Calculations with PBEsol in SIESTA 5.4.2 show at which strain along [010] under uniaxial stress the volume per atom of Ti3VO8 (C2/m) comes to 10.16 Å³, within 0.01 Å³. Only the settings -1.5, 0, +1.5 and +3 % are available for runs.

At 0 %, the first run yields 10.21 Å³.

The value so far is too high. It is known that stretching a crystal usually gives it more volume. The next run therefore used -1.5 % and gave 10.16 Å³. This meets the target of 10.16 Å³ within the tolerance. The search ends after two runs.